The target is an effective hole mass of 0.979 mₑ ± 0.060 mₑ. Among 16 crystals that contain yttrium, candidates are calculated one by one using r2SCAN (VASP 6.6.1). Structural relaxation was performed with PBEsol before the property calculations. Earlier calculations give the band gap of each candidate:

| candidate | structure | band gap (eV) |
|---|---|---|
| YSc2InN4 | R3m | 1.142 |
| YSc2Al3N6 | C2/m | 1.392 |
| YInPb2Se5 | Cmc2_1 | 1.681 |
| YNbO4 | P-4m2 | 2.075 |
| YAuTe2 | P3m1 | 0.363 |
| YTaO4 | P2_1 | 3.576 |
| YScN2 | P4/mmm | 0.393 |
| Y2ScGaN4 | C2/m | 1.033 |
| Y2TiSnO6 | R32 | 0.943 |
| YAlInN3 | P3m1 | 2.058 |
| Cs2YAgCl6 | Fm-3m | 4.455 |
| Y5InN6 | P2/m | 1.060 |
| YSc3InN5 | R3m | 0.912 |
| YAlN2 | C2/m | 1.338 |
| Li4YNbN4 | P2/m | 1.242 |
| YAl2GaN4 | P-42m | 2.340 |

For crystals that contain yttrium, a larger effective hole mass is mostly found together with a larger band gap, according to earlier results. Candidates are chosen accordingly.

1. Starting with YSc2InN4, the effective hole mass is 0.425 mₑ.
2. The result is too low. Next is a crystal with a larger band gap: YNbO4, with 2.075 eV. It gives 1.370 mₑ.
3. The last two points, taken as linear, give a band gap of about 1.689 eV for the target. The nearest remaining candidate, YInPb2Se5 with 1.681 eV, gives 1.000 mₑ.

The crystal therefore matches the target of 0.979 mₑ within tolerance, after three runs.